The target was a volume per atom of 20.06 Å³ for PtSnS4 (P-3m1), within 0.01 Å³, reached by varying the biaxial strain in the (0001) plane. The calculations used PBE+D3(BJ) in GPAW. Runs were possible only at -1, 0, +1 and +2 %.

At +1 %, the first run gave 20.14 Å³. It is known that stretching a crystal usually gives it more volume. Because the current value was too high, −1 % was chosen next. It gave 19.95 Å³.

A straight line through the last two runs reached the target at about +0.2 %. The nearest available setting, 0 %, gave 20.06 Å³. That met the target of 20.06 Å³ within the tolerance, which closed the search.